The question is which of 11 crystals that contain lead has a minimum direct gap of 1.87 eV, within 0.10 eV. We calculate the minimum direct gap with HSE06@PBE in GPAW 26.7.0, one candidate at a time. We did not relax the structures with the same method. They had been relaxed with PBEsol before these calculations. The candidates and their known mean atomic mass are listed in the table.

| candidate | mean atomic mass (u) |
|---|---|
| Mg2Zn3PbTe6 (P3m1) | 101 |
| Si5PbN8 (R-3m) | 33 |
| CaPbF4 (R-3m) | 54 |
| MgZr2PbS6 (Pmm2) | 61 |
| ZnPbTeSe (P3m1) | 120 |
| PbIF (P4/nmm) | 118 |
| PbSeO4 (C2/c) | 58 |
| Pb7Bi4Se13 (C2/m) | 138 |
| CsPbI3 (I4/mcm) | 144 |
| Pb2P2S7 (C2) | 64 |
| Cs2SnPbBr3Cl3 (Pmmm) | 94 |

Within crystals that contain lead, earlier results link a higher mean atomic mass to a smaller minimum direct gap in most cases. This relation shapes the choice of candidates.

The first candidate is Si5PbN8, and its minimum direct gap comes out as 2.31 eV. The result is above the target, which points to a crystal with a higher mean atomic mass. Next is CaPbF4 (54 u), giving 6.21 eV. This is a step away from the target. CaPbF4 does not follow the rule of thumb, so the mean atomic mass cannot be the whole story. Since the value is too high, we picked CsPbI3, which has a higher mean atomic mass of 144 u. The result is 1.82 eV. That matches the target of 1.87 eV within the tolerance, and the search ends after three runs.